# Selecting crystals of space group Cm by their maximum zone-centre phonon frequency without LO shift

Calculations with PET-OMAD-S in UPET were used to find which of 16 crystals of space group Cm has a maximum zone-centre phonon frequency without LO shift of 840.0 cm⁻¹, within 30.0 cm⁻¹. We calculated one candidate at a time.

The volume per atom of each candidate is known from earlier calculations and is listed below.

```
candidate    volume per atom (Å³)
InB7As3P5                    13.7
TaNbWP3                      15.0
In2Ag2Sb                     21.9
In4SbAsP2                    28.2
Cs4Sb3Br3                    44.7
VGaC2                        11.9
AlGa3Bi3P                    28.4
Mg2ZnPbTe4                   32.3
Sn5Pb5Te4S6                  27.9
Si4SnC5                      11.3
Al3SbAs2                     24.9
Al2In6AsN7                   15.4
AlGa4As2P3                   21.2
Al2PN                        14.8
YAlInN3                      14.2
HfMoAs4                      17.9
```

In earlier results for crystals of space group Cm, crystals whose volume per atom is larger mostly have a lower maximum zone-centre phonon frequency without LO shift. We rely on this trend when selecting candidates.

We started with TaNbWP3, which gave 409.4 cm⁻¹.

Since the value was below the target, we chose a crystal with a smaller volume per atom. The choice was Si4SnC5, at 11.3 Å³, which gave 845.8 cm⁻¹.

It is therefore the crystal that was looked for. The search required two runs.